The lattice parameter c of Zr3Nb2C5 (I4/mmm) as a function of the pressure

The question here is at which pressure the lattice parameter c of Zr3Nb2C5 (I4/mmm) comes to 22.85 Å, to within 0.03 Å. Calculations with PET-MAD-S 1.6 in UPET are used to find it. For this question, results are available only for 0, 5, 10 and 20 GPa.

Our starting point is 0 GPa. There the result is 23.02 Å. We know that pressure usually shortens the lattice parameters. With the current value too high, this points to 10 GPa as the next setting, and the run there gives 22.72 Å. A straight line through the last two runs reaches the target at about 5.7 GPa. The nearest setting available is 5 GPa, which gives 22.87 Å. Since this falls within the tolerance, the search ends after three runs.